The aim is to find the biaxial strain in the (0001) plane at which the mean nearest-neighbour distance of Bi4Te3S3 (R3m) reaches 2.9345 Å, within 0.0020 Å. This is determined with PET-OMat-S+D3(BJ) calculations in UPET 0.3.1. Runs are available at -3, -1.5, 0, +1.5 and +3 % and at no intermediate or further settings.

Starting at 0 %, the calculated value is 2.9491 Å.

Because stretching a crystal usually moves its atoms apart, a value that is too high indicates which side to search. The next setting was -1.5 %, and the result was 2.9409 Å.

A linear estimate based on the last two runs gives -2.7 %. This is rounded to the nearest available setting, -3 %, which gives 2.9356 Å.

This is within the tolerance, so the search ends after three runs.